Using VASP with LDA, we calculate the effective hole mass of 9 crystals of four elements one at a time until one comes within 0.030 mₑ of 0.616 mₑ. The geometries were taken from an earlier relaxation carried out with rVV10. For reference, the following table lists the minimum direct gap of each candidate, taken from earlier calculations.

```
candidate,minimum direct gap (eV)
AlGaS2Br2 (Pmm2),1.36
Sn4TeSeS2 (Pm),0.75
Ge4Sn4TeSe7 (Pm),0.65
Ge4PbTe4S (R3m),0.81
HfTi2Ge3O9 (P4mm),2.49
Ge4SnTe4S (R3m),0.69
MgGeSn2O4 (Pm),1.96
Ge4TeSeS2 (Pm),0.76
HfGe3Sn2O9 (P4mm),2.13
```

Among crystals of four elements, earlier results indicate that the minimum direct gap and the effective hole mass tend to rise together. This is used to guide the choice. The search opens with MgGeSn2O4, and its effective hole mass is 1.141 mₑ. Since the result is above the target, the next candidate should have a smaller minimum direct gap. We pick Ge4PbTe4S (0.81 eV), which gives 0.341 mₑ. From a linear estimate based on the last two results, the target lies at a minimum direct gap of about 1.21 eV. Among those left, AlGaS2Br2 is nearest (1.36 eV) and gives 0.631 mₑ. This is the crystal we were looking for, so the search stops here.